The mean nearest-neighbour distance of SiC (zinc blende) is calculated at several values of biaxial strain in the (110) plane with SCAN in VASP 6.6.1, until it reaches 1.884 Å to within 0.001 Å. Calculations are available only at 0, +1, +2 and +3 %.

At +2 %, the first calculation gives 1.895 Å.

At this stage the result is too high. It is known that stretching a crystal usually moves its atoms apart, so the search moved to 0 %, which gave 1.884 Å. This lies within the tolerance, so the search ends here.